The task is to find, among 12 crystals that contain aluminium, one whose band gap is 0.37 eV, within 0.08 eV. Candidates are calculated one after another with PBEsol in VASP. For each candidate, the mean nearest-neighbour distance from earlier calculations is listed here.

```
candidate    structure  mean nearest-neighbour distance (Å)
AlIn3BiAs3         R3m                               2.6324
AlCu2Mo3        P4/mmm                               2.6331
AlIn6As2P5         R3m                               2.5286
Al2BP3           I-4m2                               2.2016
La2Al3Pb          Pmm2                               2.8188
Al2InN3         P6_3mc                               1.9238
AlW7              P2/m                               2.7055
BaAl4           I4/mmm                               2.8416
YAl2N3            P3m1                               1.9476
AlCuBrN     I2_12_12_1                               2.0170
CsAlF4          P4/mmm                               2.0057
Al5Sb3As2         Imm2                               2.5301
```

Earlier results for crystals that contain aluminium point to a trend. A larger mean nearest-neighbour distance mostly comes with a smaller band gap, so we pick candidates accordingly.

1. Candidate one: BaAl4. Result: 0.00 eV.
2. Because the result is too low, AlW7 is calculated next. Its mean nearest-neighbour distance of 2.7055 Å is smaller, and it yields 0.00 eV.
3. The result is below the target, which points to a crystal with a smaller mean nearest-neighbour distance. For AlCu2Mo3, with a mean nearest-neighbour distance of 2.6331 Å, the value obtained is 0.00 eV.
4. That's too low, so next is a crystal with a smaller mean nearest-neighbour distance: AlIn6As2P5, at 2.5286 Å. It gives 0.34 eV.

This is the crystal we were looking for, so the search ends here.